At which biaxial strain in the (0001) plane does the in-plane stress of WMoTe2S2 (P-6m2) come to 3.1 GPa, within 0.3 GPa? I used PBE+D3(BJ) calculations in VASP 6.6.1 to find out. I can only run the calculation at the following settings: -1.5, -0.75, +0.75 and +1.5 %.

The first run, at +0.75 %, gives 1.7 GPa. The current value is too low. From physics, more stretching needs more tensile stress. The next setting is therefore +1.5 %, and there the value is 3.2 GPa. This is within the tolerance, so I ended the search here. Interpolated between the runs, the value of exactly 3.1 GPa lies at about +1.450 %.